Among 10 crystals of space group P-6m2 that contain silver, which one has a density of 6.425 g/cm³? The tolerance is 0.100 g/cm³. Candidates are calculated one after another with PET-OMat-S in UPET.

The following table gives the mean atomic mass of all candidates. These values were available before the search.

```
candidate   mean atomic mass (u)
Ag2SnPbO4                  75.71
TiAl2Ag                    52.43
LaAgO2                     69.69
In2CuAg                   100.26
Sr2AgAuAs2                104.99
Ag2SiPbO4                  64.38
Al5CuAg4                   62.99
InAg4Ge                   103.16
Co3Ag                      71.17
Ag2GePbO4                  69.95
```

Among crystals of space group P-6m2 that contain silver, a higher mean atomic mass mostly goes with a higher density. The search uses this rule to choose the next candidate. Candidate one is In2CuAg. Its calculated density is 8.422 g/cm³. This is too high. A crystal with a lower mean atomic mass is next: Co3Ag, with 71.17 u. It gives 9.306 g/cm³. Contrary to expectation, Co3Ag moved the result away from the target. The mean atomic mass is only a rough guide. Since the result was above the target, we moved to a lower mean atomic mass and took TiAl2Ag (52.43 u), which gave 5.231 g/cm³. A straight line through the last two results puts the target at a mean atomic mass of about 57.92 u. Of the crystals left, Al5CuAg4 comes nearest with 62.99 u, and it gives 6.465 g/cm³. This crystal meets the requirement. The search ends after four runs.